Among 8 crystals of space group P-1, I searched for one with a formation energy of -1.30 eV/atom, within 0.07 eV/atom. The calculations used LDA in CP2K, one candidate per run. Earlier calculations give the mean nearest-neighbour distance of each candidate. Here they are:

| candidate | mean nearest-neighbour distance (Å) |
|---|---|
| P3H5O10 | 1.257 |
| Na2ZnSnO4 | 2.126 |
| MnSb2F12 | 1.934 |
| CoCuP4 | 2.186 |
| NiSb2F12 | 1.910 |
| AsP2H5O10 | 1.265 |
| Si5Pb | 2.364 |
| YScIn2N4 | 2.265 |

Earlier results tell us something about crystals of space group P-1. When the mean nearest-neighbour distance is larger, the formation energy is mostly higher too. I relied on that. NiSb2F12 came first. Its formation energy is -2.11 eV/atom. This falls short. Si5Pb has a larger mean nearest-neighbour distance, 2.364 Å, so I tried it next. It gives 0.18 eV/atom. The linear estimate from the last two results points to a mean nearest-neighbour distance near 2.071 Å. The closest remaining candidate is Na2ZnSnO4, with 2.126 Å. Its result is -1.84 eV/atom. A straight line through the last two results puts the target at a mean nearest-neighbour distance of about 2.190 Å. CoCuP4 comes nearest among those left, at 2.186 Å. It gives -0.28 eV/atom. I stopped the search after four runs without a match. We were aiming for -1.30 eV/atom. The results and the search rule put the wanted mean nearest-neighbour distance between 2.126 Å and 2.186 Å. No candidate left untried has a mean nearest-neighbour distance in that window. The closest was Na2ZnSnO4, with -1.84 eV/atom.